An elastic constant C11 of 77 GPa, within 4 GPa, is sought among 11 crystals that contain lithium. Candidates are calculated one after another with PET-OMAD-S in UPET. Earlier calculations provide the volume per atom of all candidates. They are collected in the table below.

| candidate | structure | volume per atom (Å³) |
|---|---|---|
| LiBe2GeSn | P4/nmm | 15.956 |
| Li2Cd5 | P4/mbm | 19.883 |
| LiCdPt6 | P4/mmm | 14.885 |
| LiPd2Bi | Heusler | 16.771 |
| LiMgAs | half-Heusler | 19.402 |
| LiAl2Pd | Heusler | 13.823 |
| LiAlAu2 | Heusler | 14.939 |
| LiSbTe2 | R-3m | 27.312 |
| LiCu2 | CdI2 type | 11.819 |
| LiPt2S3 | R-3m | 18.410 |
| Li2PtSb | F-43m | 15.467 |

Among crystals that contain lithium, a larger volume per atom mostly goes with a lower elastic constant C11, according to earlier results. The search made use of this.

First, LiPd2Bi is tried. It gives an elastic constant C11 of 102 GPa. The result is too high. The next crystal, LiPt2S3, has a larger volume per atom of 18.410 Å³. It yields 102 GPa. This lies above the target. A larger volume per atom is needed. Li2Cd5 has 19.883 Å³ and gives 75 GPa. This crystal is therefore the one sought.